Among 13 crystals of four elements, the aim is to find a crystal with a band gap of 5.2 eV, within 0.2 eV. The calculations use GLLB-SC in GPAW 26.7.0 and treat one candidate at a time. Before these calculations, the structures were relaxed with PBE. The table below gives the known mean atomic mass of each candidate.

```
candidate,structure,mean atomic mass (u)
CdSnTeSe,Pmm2,109.4
Cd3HgSe2S2,Pm,95.0
Zn2SiSnN4,Pc,41.7
BaCaCl2F2,R-3m,47.7
Li2TaNbO6,R-3,38.4
Be2Cd2TeSe3,Pmm2,75.9
GaCuPCl,I2_12_12_1,49.9
Al6Sb2AsP3,C2,47.8
GaTlTeSe,P4/mbm,120.2
CdPbSeS,R3m,107.7
CdPbSeS,P6_3mc,107.7
MgZnCd2Te4,Cm,103.1
GaBSbP,I2_12_12_1,58.3
```

Since earlier results for crystals of four elements show that those with a higher mean atomic mass mostly have a smaller band gap, the mean atomic mass of each candidate offered a guide to where its band gap would lie. The first candidate is Be2Cd2TeSe3, and its band gap comes out as 1.6 eV. The result is too low. Turning to a lower mean atomic mass, the next candidate is Li2TaNbO6 (38.4 u), which gives 5.2 eV. The search ends here, as this crystal is the one that was looked for.